**Setting the in-plane stress of CrFeO3 (R-3) through the biaxial strain in the (0001) plane**

Which biaxial strain in the (0001) plane gives CrFeO3 (R-3) an in-plane stress of 7.5 GPa, within 0.8 GPa? Runs with rigid-ion Morse in LAMMPS settle the question. Calculations are available only at the following settings: -2, -1, +1 and +2 %.

A first run is made at -2 %. It gives -8.5 GPa. It is known that more stretching needs more tensile stress. As the value is too low, the search moves to +1 % and obtains 3.9 GPa. By a linear estimate, the target lies at about +1.9 %. The next run uses the nearest available setting, +2 %, and gives 7.7 GPa. The target of 7.5 GPa is thus met within the tolerance, and the search stops here.